### The bulk modulus of crystals of three elements and a search for a target value

The task is to find which of 9 crystals of three elements comes to a bulk modulus of 24 GPa, allowing 6 GPa. The candidates are calculated with PET-MAD-S 1.6 in UPET 0.3.1, one at a time.

From previous calculations, the mean nearest-neighbour distance is known for all of the candidates. These values are collected in the table.

| candidate | mean nearest-neighbour distance (Å) |
|---|---|
| Ge2SnC3 (Cc) | 2.0077 |
| K2HgAs (P6_3/mmc) | 3.2465 |
| KSn3P3 (Pnma) | 2.6591 |
| Hg5Te4Se (I-4) | 2.7713 |
| HgPbS2 (P4/mmm) | 2.8842 |
| Ca3AsF3 (Pm-3m) | 2.6816 |
| MgHg4S5 (I-4m2) | 2.5350 |
| TaNbN2 (P-3m1) | 2.2027 |
| InCu6Bi (Pmm2) | 2.5824 |

Earlier results for crystals of three elements show that those with a larger mean nearest-neighbour distance mostly have a lower value of the bulk modulus. This was used to guide the choice of candidates. InCu6Bi is calculated first, with a result of 97 GPa. The result lies above the target, so HgPbS2 is tried next, as its mean nearest-neighbour distance is larger (2.8842 Å). It gives 62 GPa. A linear estimate points to a mean nearest-neighbour distance of about 3.2119 Å. Among the remaining crystals, K2HgAs is closest (3.2465 Å). For it, 20 GPa is found. Since this lies within the tolerance, this crystal is the one being searched for.